Finding the pressure that gives ScGe2SbTe5 (P3m1) the wanted volume per atom

Calculations with VASP 6.6.1 at the rev-vdW-DF2 level are employed to determine the pressure at which the volume per atom of ScGe2SbTe5 (P3m1) equals 27.0 Å³ within 0.2 Å³. It should be kept in mind that the available settings are limited to 0, 2, 4 and 6 GPa.

The first run, at 0 GPa, gives 29.2 Å³. The result so far was too high, and since pressure lowers the volume per atom, the next run used 4 GPa, which gave 27.0 Å³. This lies within the tolerance, and the search ended there.